**The formation energy across crystals of three elements: locating a target value**

The target is a formation energy of -2.13 eV/atom ± 0.10 eV/atom. Among 8 crystals of three elements, candidates are calculated one by one using PBE+U (VASP 6.6.1). For guidance, the already known mean atomic mass of the candidates is tabulated below.

| candidate | mean atomic mass (u) |
|---|---|
| V2Cu3O8 (P-1) | 32.3 |
| Na5FeF8 (R-3m) | 23.1 |
| GdHf2Al2 (P4_2/mnm) | 113.6 |
| EuAu4Si2 (P4_2/mmc) | 142.3 |
| Fe2Ir2O7 (Fd-3m) | 55.3 |
| Co2NiO4 (Imma) | 34.4 |
| Gd2Mn2O5 (Pbam) | 56.0 |
| Li2MnO3 (C2/m) | 19.5 |

Previous results for crystals of three elements establish a tendency for the formation energy to be higher where the mean atomic mass is higher. The search makes use of this.

The first candidate, GdHf2Al2, gives a formation energy of -0.25 eV/atom. The next candidate, V2Cu3O8, has a lower mean atomic mass of 32.3 u, chosen because the last result was too high. Its result is -1.67 eV/atom. Since the result is too high, the next candidate has a lower mean atomic mass. Li2MnO3, with 19.5 u, gives -2.20 eV/atom. The crystal therefore matches the target of -2.13 eV/atom within tolerance, after three runs.